### Determination of the pressure at which AlB3N4 (P-6m2) attains a specified mean nearest-neighbour distance

The mean nearest-neighbour distance of AlB3N4 (P-6m2) is to be brought to 1.5444 Å, within 0.0006 Å, by adjusting the pressure. Each run is an LDA calculation in Quantum ESPRESSO. Calculations are available at the following settings only: 0, 2, 4 and 6 GPa.

The first calculation, at 0 GPa, yields 1.5522 Å.

Given that pressure usually brings the atoms closer together, a value that is too high points towards 4 GPa. The run at that setting gives 1.5461 Å.

The straight line through the two most recent results meets the target at about 5.1 GPa. The nearest possible setting is 6 GPa, and it gives 1.5433 Å.

The search ends without a setting within the tolerance. Neighbouring settings 4 GPa and 6 GPa give results on either side of 1.5444 Å. Of these, 6 GPa is closer, with 1.5433 Å. Interpolating linearly places the target at about 5.2 GPa.

The following table gives every run, in the sequence in which it was performed.

| pressure (GPa) | mean nearest-neighbour distance (Å) |
|---|---|
| 0 | 1.5522 |
| 4 | 1.5461 |
| 6 | 1.5433 |